Which strain along [100] under uniaxial stress gives SiGe2Pb (Pmm2) a volume per atom of 26.533 Å³? The tolerance is 0.020 Å³. Runs with PET-OMAD-S in UPET settle this. Each run must use one of the settings 0, +1.5, +3 and +4.5 %.

Run one is at 0 %. It gives 26.029 Å³.

It is known that stretching a crystal usually gives it more volume. The value reached so far is too low. The next run therefore uses +3 %. Its result is 26.368 Å³.

A straight line through the two latest points reaches the target at roughly +4.5 %. The setting +4.5 % comes closest. The run there gives 26.527 Å³.

The result matches the target of 26.533 Å³ within the tolerance. The search stops after three runs.